## Searching crystals of space group P4mm for a wanted density

Here we search among 10 crystals of space group P4mm for one with a density of 4.9 g/cm³, within 0.2 g/cm³. Each candidate is calculated in turn with MACE-MPA-0 in MACE 0.3.16. The mean atomic mass needs no new calculation. The values for all candidates are these:

\begin{tabular}{lr}
\hline
candidate & mean atomic mass (u) \\
\hline
Co2CuAg & 72.3 \\
ZrTi2Pb3O9 & 63.5 \\
SrTiO3 & 36.7 \\
InAu9SnSb & 177.3 \\
Y2ScAlN4 & 38.2 \\
CdCu2SnO4 & 52.8 \\
MnAlCdCu & 64.5 \\
BaTiSe3 & 84.4 \\
Ba2HfTiO6 & 59.7 \\
MnFeNi2 & 57.0 \\
\hline
\end{tabular}

Among crystals of space group P4mm, a higher mean atomic mass has mostly gone together with a higher density in earlier results. This helps us decide which candidate to try.

Starting with ZrTi2Pb3O9, we get 7.2 g/cm³.

Too high, so we move to a lower mean atomic mass and try SrTiO3 (36.7 u). Its result is 4.9 g/cm³.

With this result inside the tolerance, the search has found its crystal after two runs.